# Biaxial strain in the (0001) plane needed for a given minimum direct gap in WMoS4 (R3m)

Which biaxial strain in the (0001) plane gives WMoS4 (R3m) a minimum direct gap of 1.241 eV, within 0.020 eV? Runs with PBE+D3(BJ) in VASP settle it. The available settings are 0, +1, +2 and +3 %, and no others can be run.

A run at 0 % yields 1.562 eV. Starting at the extreme setting left a value that is too high. Every remaining setting lies on one side. The next run uses +2 % and gives 1.341 eV. By a straight line through the last two points, the target lies at about +2.9 %. +3 % is the nearest setting and gives 1.242 eV. Close enough to the target. Search finished after three runs.